### Setting the Fermi velocity of CuPt (R-3m) by pressure

For CuPt (R-3m), I searched for the pressure that gives a Fermi velocity of 7.87 ×10⁵ m/s, within 0.02 ×10⁵ m/s. The runs used PBEsol in VASP. At the moment the only settings I can compute are 0, 5, 10, 15 and 20 GPa.

The first run, at 0 GPa, gives 7.53 ×10⁵ m/s. My first run sat at the very end of the available settings. Its value came out too low. So the search can only move in one direction. I ran 10 GPa next. The result is 7.76 ×10⁵ m/s. From the last two runs, a linear estimate gives about 14.8 GPa. The closest available choice is 15 GPa. The result there is 7.86 ×10⁵ m/s. This one is within the tolerance. The search is finished.